### Selection among crystals of space group Imm2 that contain selenium by formation energy

Problem: which of 11 crystals of space group Imm2 that contain selenium has a formation energy of -0.201 eV/atom within 0.030 eV/atom? The formation energy is calculated one candidate at a time with PBEsol in VASP. Values of volume per atom for the candidates, from earlier calculations:

| candidate | volume per atom (Å³) |
|---|---|
| Ga2Se2S | 23.456 |
| Cd2SnSeS2 | 21.888 |
| Sb2As2Te4SeS | 26.219 |
| Mg7SeS6 | 23.010 |
| Cd2Hg3Te3Se2 | 32.072 |
| Zn5TeSeS3 | 21.458 |
| Hg3Se2S | 27.803 |
| GeSb2Te3Se | 30.064 |
| Be4CdSe4S | 18.277 |
| Mg2Hg3Te4Se | 32.936 |
| Hg5TeSe4 | 30.056 |

The choice is guided by earlier results for crystals of space group Imm2 that contain selenium, in which a larger volume per atom was mostly accompanied by a higher formation energy.

1. Calculation begins with GeSb2Te3Se, which gives -0.036 eV/atom.
2. Too high. Next: Hg3Se2S, with a smaller volume per atom (27.803 Å³). Result: -0.189 eV/atom.

The tolerance is met, and this crystal is the one looked for. The search took two runs.